## Finding the biaxial strain in its plane that gives Hf6TeSeS10 (single layer) a target minimum direct gap

Target: a minimum direct gap of 0.744 eV ± 0.020 eV for Hf6TeSeS10 (single layer). The setting varied is biaxial strain in its plane, and each run is a PBE calculation in Quantum ESPRESSO 7.5. The available settings are limited to 0, +1, +2 and +3 %.

The first run, at +1 %, gives 0.861 eV. The value is above the target. With only one point the direction is unclear, so 0 % is tried next, giving 0.740 eV.

The result falls within the tolerance, which completes the search. Between the runs, an interpolated estimate for exactly 0.744 eV is +0.03 %.